### Finding the strain along [010] under uniaxial stress that gives W2MoO9 (Cmmm) a chosen mean nearest-neighbour distance

Using PBE in SIESTA, we look for the strain along [010] under uniaxial stress that brings the mean nearest-neighbour distance of W2MoO9 (Cmmm) to 1.9123 Å, within 0.0007 Å. The answer has to come from a fixed set of settings, because runs are possible only at -2, -1, 0, +1 and +2 %.

We start with 0 % and obtain 1.9173 Å.

The value so far is too high. Since stretching a crystal usually moves its atoms apart, we move to -2 %, which gives 1.9079 Å.

A linear estimate from the last two runs points to about -1.1 %. We run at -1 %, the closest setting we have, and get 1.9126 Å.

We are now within the tolerance, so no further run is needed. The search takes three runs in total.